The goal was to find, among 11 crystals of space group R-3m, a crystal with a maximum zone-centre phonon frequency without LO shift of 150.1 cm⁻¹, give or take 10.0 cm⁻¹. Candidates were calculated one by one with PBE in GPAW.

Each candidate's mean atomic mass was already available and is listed below.

```
candidate  mean atomic mass (u)
YInN2                     57.94
RbYS2                     59.62
RbLaS2                    72.12
HgSnSe2                  119.31
NaRuO2                    39.01
K2BrCl                    48.39
KSbS2                     56.24
GeSnS2                    63.86
GeSnTe2                  111.63
GeSnSe2                   87.32
NaYF4                     31.31
```

The choice of candidates drew on a pattern seen earlier in crystals of space group R-3m: where the mean atomic mass was higher, the maximum zone-centre phonon frequency without LO shift was mostly lower.

The calculation for HgSnSe2, the first candidate, gave 125.6 cm⁻¹. Too low, and the search moved to a lower mean atomic mass, choosing GeSnSe2 (87.32 u), which gave 151.3 cm⁻¹. With that result, the search had found its crystal after two runs.